The question is at which share of Pt replaced by Pd the lattice parameter b of Pt2Mo (Immm) reaches 8.285 Å, within 0.005 Å. It is answered by calculations with r2SCAN in VASP. At settings other than 0, 37.5, 62.5, 87.5 and 100 %, no runs could be done.

Starting at 62.5 %, one obtains 8.260 Å. As the value is too low and its dependence on the setting is not yet known, a second calculation is performed at 100 %. It yields 8.221 Å. Drawing a straight line through the two most recent results gives an estimate of about 38 %. At the nearest available setting, 37.5 %, the value is 8.284 Å. With this value the tolerance is met, and the search is complete.